# GaN (wurtzite): biaxial strain in the (0001) plane required for a given mean nearest-neighbour distance

Calculations with SevenNet-0 in SevenNet were used to find at which biaxial strain in the (0001) plane the mean nearest-neighbour distance of GaN (wurtzite) came to 1.955 Å, within 0.002 Å. The runs were restricted to the following settings: -3, -2, -1 and 0 %.

The first run, at 0 %, gave 1.965 Å. The result up to this point was too high. Because stretching a crystal usually moves its atoms apart, the setting was changed to -2 %. This gave 1.942 Å.

The straight line through the two most recent results crossed the target near -0.9 %. At -1 %, the nearest available setting, the result was 1.954 Å. This was within the tolerance, and the search ended.

The runs were entered in the following table in the order in which they were performed.

| strain (%) | mean nearest-neighbour distance (Å) |
|---|---|
| 0 | 1.965 |
| -2 | 1.942 |
| -1 | 1.954 |